Setting the pressure to match a wanted volume per atom for ScInO3 (C2/m)

Goal of this workflow: a volume per atom of 12.30 Å³ (within 0.04 Å³) for ScInO3 (C2/m), reached by adjusting the pressure. Each run is a PBEsol calculation in SIESTA 5.4.2. Only the following settings are available for runs: 0, 2.5, 5 and 10 GPa.

Running at 2.5 GPa first, we obtain 12.50 Å³.

We know that pressure lowers the volume per atom. With the current value too high, the workflow steps to 5 GPa and obtains 12.30 Å³.

This is within the tolerance of the target, so the search stops here.